Minimum direct gap of SiGe (zinc blende) as a function of thickness of a hydrogen-capped film with (110) faces, and where it meets the target

The question here is at which thickness of a hydrogen-capped film with (110) faces the minimum direct gap of SiGe (zinc blende) reaches 1.072 eV, within 0.070 eV. I answered it with PBE calculations in VASP 6.6.1. The relaxation of the structures was done separately, with PBEsol, before these calculations. Keep in mind that we can run it at 3.9, 9.8, 15.7 and 21.5 Å, and at no other setting.

The first run, at 15.7 Å, gave 0.873 eV. This is below the target, but a single run doesn't show which way to move. A second run at 21.5 Å gave 0.793 eV. This was the wrong direction. Trying 9.8 Å on the other side instead gave 1.077 eV. This result is close enough to 1.072 eV, so no further runs are needed. The search took three runs in total.